**Picking a crystal by formation energy among crystals of space group P3m1 that contain carbon**

The goal is a formation energy of 0.90 eV/atom, within 0.03 eV/atom. There are 8 crystals of space group P3m1 that contain carbon to choose from, and each is calculated with PBE in GPAW 26.7.0 only when needed. The table below lists the volume per atom of every candidate, taken from earlier calculations.

```
candidate   volume per atom (Å³)
Nb4Mo2C3N3                10.618
Si3C5                      9.500
Ti3Ge2SnC2                17.625
Ge11C                     21.966
NbSi3Ge2C2                14.533
ZrTa4WC6                  11.346
HfTa4WC6                  11.300
MoSnPbC                   21.357
```

Earlier results for crystals of space group P3m1 that contain carbon show that those with a larger volume per atom mostly have a higher formation energy, and this guides the choice.

As a first candidate, HfTa4WC6 gives -0.58 eV/atom. That is too low, so the next candidate should have a larger volume per atom: MoSnPbC, with 21.357 Å³. It gives 0.88 eV/atom. This crystal matches the target of 0.90 eV/atom within the tolerance, so it is the one we were looking for.